Which of these 10 crystals that contain caesium has an effective hole mass of 1.89 mₑ, within 0.10 mₑ? We calculate the effective hole mass with PBEsol in CP2K 2026.2, one candidate at a time. Before these calculations, the structures had been relaxed with r2SCAN, which is not the method used for the values here.

Earlier calculations provide the band gap for all candidates, listed here.

<table>
<tr><th>candidate</th><th>structure</th><th>band gap (eV)</th></tr>
<tr><td>CsBaI3</td><td>Pnma</td><td>3.50</td></tr>
<tr><td>CsAlBr2Cl2</td><td>R3m</td><td>0.83</td></tr>
<tr><td>Cs2TeI3Cl3</td><td>Fmm2</td><td>1.61</td></tr>
<tr><td>CsLuBr2Cl2</td><td>R3m</td><td>4.15</td></tr>
<tr><td>Cs2TeICl5</td><td>I4mm</td><td>2.16</td></tr>
<tr><td>Cs2InAgClF5</td><td>I4mm</td><td>1.79</td></tr>
<tr><td>Cs2InAgCl2F4</td><td>I4/mmm</td><td>1.97</td></tr>
<tr><td>Cs3AuGe4</td><td>Pmmn</td><td>0.84</td></tr>
<tr><td>Cs2PO3F</td><td>Pnma</td><td>4.43</td></tr>
<tr><td>CsK3P2O6F2</td><td>Pmn2_1</td><td>4.37</td></tr>
</table>

Earlier results for crystals that contain caesium show that those with a larger band gap mostly have a larger effective hole mass. We use this to guide the choice.

We begin with Cs2TeI3Cl3, which gives 0.83 mₑ.

We fell short, so next comes Cs2TeICl5, whose band gap of 2.16 eV is larger. Its result is 1.84 mₑ.

This crystal meets the target of 1.89 mₑ within the tolerance, so it is the one we were looking for. The search took two runs.